At which share of In replaced by Al does the lattice parameter c of GaIn3AsN3 (Amm2) reach 10.3686 Å, within 0.0400 Å? This is determined by calculations with PBEsol in VASP. Only the settings 0, 16.7, 66.7, 83.3 and 100 % are available for calculation.

Starting at 83.3 %, a value of 9.5325 Å is found. The value is below the target. A second run at 16.7 % is made to find the direction and gives 10.2734 Å. Since the last step fell short, the setting is moved on to 0 %, which gives 10.3718 Å. The result lies within the tolerance of the target, so the search was ended after three runs. Interpolation between the runs puts the exact value of 10.3686 Å at about 0.5 %.